## Adjusting biaxial strain in the (0001) plane to obtain a given density for TaNbN2 (P-6m2)

The question is at which biaxial strain in the (0001) plane the density of TaNbN2 (P-6m2) reaches 11.476 g/cm³, within 0.040 g/cm³. I answer it with PBE calculations in VASP 6.6.1. The set of settings I can compute is fixed to -3.6, -2.4, -1.2 and 0 %, and no other setting can be checked.

The first run, at 0 %, gives 11.355 g/cm³. The last run left the value too low. Given that stretching a crystal usually lowers its density, the next setting should be -2.4 %. With it I get 11.809 g/cm³.

A straight line through the last two runs reaches the target at about -0.6 %. The nearest available setting is -1.2 %, which gives 11.580 g/cm³. The search ends without a match. Neighbouring settings -1.2 % and 0 % bracket the target of 11.476 g/cm³, yet both results stay outside the tolerance. I record -1.2 % as the closest, with 11.580 g/cm³, and note that linear interpolation puts the target at about -0.6 %.